Using PBE in the unnamed code, we vary the share of Ag replaced by Ni for In2Ag (I4/mcm) until its density of states near the Fermi level comes to 0.52 states/eV per atom, within 0.01 states/eV per atom. Runs are possible only at the following settings: 0, 25, 50, 75 and 100 %.

Our first run is at 50 %. It yields 0.48 states/eV per atom. Too low so far, and with one point the direction is unknown. The run at 75 % gives 0.50 states/eV per atom.

A linear estimate from the last two runs puts the target near 100 %. We run at 100 %, the closest setting available, and get 0.52 states/eV per atom. That is close enough to the target of 0.52 states/eV per atom, and the search stops.